Finding the thickness of a film with (010) faces that gives Pd5PtSi3 (Amm2) a chosen density of states near the Fermi level

At which thickness of a film with (010) faces does the density of states near the Fermi level of Pd5PtSi3 (Amm2) reach 0.223 states/eV per atom, within 0.004 states/eV per atom? We answer this with calculations using PBEsol in CP2K. Before these calculations, the structures had been relaxed with r2SCAN, which is a different method. For this question, the set of allowed settings is fixed: 5.6, 11.1, 16.7 and 22.2 Å.

At 5.6 Å, the first run gives 0.297 states/eV per atom. The result of the first run, made at the edge of the range of settings, was above the target. This leaves settings on one side only. Of these, 11.1 Å is run next, with the result 0.274 states/eV per atom. The last step went the right way but not far enough. The next run is further on, at 16.7 Å. It gives 0.225 states/eV per atom. This result is within the tolerance, and the search ends after three runs.